Our task is to find, among 11 crystals that contain cadmium, a crystal with a mean nearest-neighbour distance of 2.176 Å, within 0.020 Å. Each candidate gets its own vdW-DF3-opt1 calculation in Quantum ESPRESSO.

We already know the mean atomic mass of every candidate, so we list it here:

```
candidate          mean atomic mass (u)
Cd2HgS3 (P3m1)                       87
LiCdAgSiSe4 (I-4)                    71
ZnInCdCuS4 (I-4)                     61
CdCuAgSiSe4 (I-4)                    78
CdAgAuSiSe4 (I-4)                    95
Cd2TeSe (P4/nmm)                    108
CdSn4Se5 (I4/m)                      98
CdSn4S5 (I4)                         75
ZnCd3S4 (P-43m)                      66
CdSe (P3_221)                        96
ZrCdN2 (P3m1)                        58
```

If we look at earlier results for crystals that contain cadmium, a higher mean atomic mass mostly comes with a larger mean nearest-neighbour distance. We choose the next candidate with that in mind.

The first candidate is CdSe, which gives 2.628 Å.

Since we're above the target, we try ZnInCdCuS4, with its lower mean atomic mass of 61 u. It gives 2.350 Å.

Too high. We move to a lower mean atomic mass and take ZrCdN2, whose mean atomic mass is 58 u. It gives 2.185 Å.

With 2.185 Å, ZrCdN2 meets the target of 2.176 Å, and we stop.